# Search for the biaxial strain in the (11-20) plane that gives Co3Ni4Ge4 (P3m1) a target in-plane stress

At which biaxial strain in the (11-20) plane does the in-plane stress of Co3Ni4Ge4 (P3m1) come to 1.2 GPa, within 0.2 GPa? Calculations with PET-OMat-S, run in UPET 0.3.1, are used to answer this. Calculations are possible at -1, -0.5, +0.5 and +1 % and at no other setting.

First, -0.5 % is tried, giving -1.2 GPa.

So far the result is too low. It is known that more stretching needs more tensile stress. The next setting was therefore +0.5 %, which gave 1.1 GPa.

This is close enough to the target. The search was completed in two runs.